Finding the shear strain between [001] and [100] that gives NiRu (P4/mmm) a wanted mean nearest-neighbour distance

We want the mean nearest-neighbour distance of NiRu (P4/mmm) to be 2.5059 Å, within 0.0030 Å, and vary the shear strain between [001] and [100] to get there. The calculations use LDA in SIESTA. Possible runs are restricted to the settings 0, +1.5, +3 and +4.5 %.

Run 1 is at 0 %. It gives 2.5408 Å.
First run: extreme setting, value too high. Only the settings on one side remain, so +3 % comes next. Result: 2.5141 Å.
A linear estimate through the two latest runs points to about +3.9 %. Taking the nearest setting, +4.5 %, we obtain 2.5007 Å.
The best that the available settings offer is +4.5 %, with 2.5007 Å, and that is still outside the tolerance. The target 2.5059 Å lies between the results for the neighbouring settings +3 % and +4.5 %. A straight line through those two results crosses the target at about +3.9 %.